The question is at which share of P replaced by As the lattice parameter a of AlP (zinc blende) reaches 5.590 Å, to within 0.020 Å. Calculations with UPET at the PET-OMat-S level are used to answer it. Calculations are, however, available only at 0, 16.7, 66.7, 83.3 and 100 %, so the answer must be drawn from these settings alone.

At 100 %, the calculation yields 5.733 Å. At the extreme setting tried first, the value came out too high. This leaves only the settings on one side of it, and of these 66.7 % is the next to be tried, yielding 5.654 Å.

Taking the last two results to lie on a straight line gives an estimate of about 40 %, and the run is made at the nearest available setting, 16.7 %. It gives 5.543 Å. The search ends without success. Settings 16.7 % and 66.7 % are adjacent and bracket the target of 5.590 Å, yet both results fall outside the tolerance. Of these, 16.7 % comes closest, giving 5.543 Å, and a straight line between the two results would meet the target at roughly 38 %.